A search among crystals of space group P3m1 for a chosen elastic constant C12

Which of 11 crystals of space group P3m1 has an elastic constant C12 of 53 GPa, within 2 GPa? To find out, I calculated the elastic constant C12 of the candidates one at a time with PET-MAD-S 1.6 in UPET 0.3.1.

As a starting point, here are the volumes per atom of the candidates from earlier calculations.

```
candidate    volume per atom (Å³)
Ti3TaAl2N2                  13.32
Si3Sn4C                     24.71
Ta3NbC2                     13.89
AlGa5P2N4                   13.83
CdCuS2                      20.99
CdHgTeS                     30.29
Mg2Zn3HgTe6                 31.33
Cu4BrCl3                    19.96
Cd8Te4SeS3                  30.50
Si4SnPbC4                   14.83
Zn2TeSe                     25.63
```

For crystals of space group P3m1, earlier results indicate that the elastic constant C12 is mostly lower where the volume per atom is larger. The choice of candidates followed this.

For Cd8Te4SeS3, the first candidate, the result was 37 GPa. That is too low, so I took a crystal with a smaller volume per atom next: Zn2TeSe, with a volume per atom of 25.63 Å³. It gave 36 GPa. The result for Zn2TeSe moved away from the target, against the rule of thumb, so the volume per atom is evidently not all that counts. I continued the search nonetheless. To bring the value up, the next crystal needed a smaller volume per atom. I took CdCuS2, with 20.99 Å³, and the result was 54 GPa. At 54 GPa, CdCuS2 meets the target of 53 GPa, and no further runs were needed after three runs.